Finding the pressure that brings Ge2SbS2I3 (Cmcm) to a chosen lattice parameter b

We look for the pressure that brings the lattice parameter b of Ge2SbS2I3 (Cmcm) to 13.555 Å, within 0.030 Å, using rev-vdW-DF2 calculations in VASP. Each candidate setting must come from this list: 0, 0.5, 1 and 2 GPa.

At 0.5 GPa, the calculation returns 13.601 Å.
The value so far is too high. Since pressure usually shortens the lattice parameters, the next run moves to 1 GPa, which gives 13.474 Å.
The target of 13.555 Å falls in the gap between neighbouring settings 0.5 GPa and 1 GPa, and both results miss it by more than the tolerance. The search therefore settles on the nearer one, 0.5 GPa, with 13.601 Å, and notes that a straight line between the two results meets the target at about 0.68 GPa.